We sought, among 9 crystals of three elements, a crystal with an elastic constant C11 of 91.7 GPa, within 3.0 GPa. The elastic constant C11 was calculated for one candidate at a time with PBE+D3(BJ) in GPAW. The following table lists, for each candidate, the mean nearest-neighbour distance established in earlier calculations.

```
candidate  structure  mean nearest-neighbour distance (Å)
Al3As2P         P3m1                                 2.41
GaInSe2        P-6m2                                 2.56
Al2TeSe        P-6m2                                 2.55
Hf3Se5S         P3m1                                 2.64
HfSeS           P3m1                                 2.60
GaInS2         P-6m2                                 2.44
HgIBr          P-4m2                                 2.76
TiPBr           P3m1                                 2.48
GaInTe2        P-6m2                                 2.69
```

Previous results for crystals of three elements show a general tendency for the elastic constant C11 to be lower when the mean nearest-neighbour distance is larger, and candidates were chosen with this in mind.

Starting with Al2TeSe, the calculated elastic constant C11 is 80.7 GPa. Since the result is too low, a candidate with a smaller mean nearest-neighbour distance was selected, namely GaInS2 (2.44 Å), which gives 90.2 GPa. Its value matches the target of 91.7 GPa within the tolerance, so this is the crystal being looked for.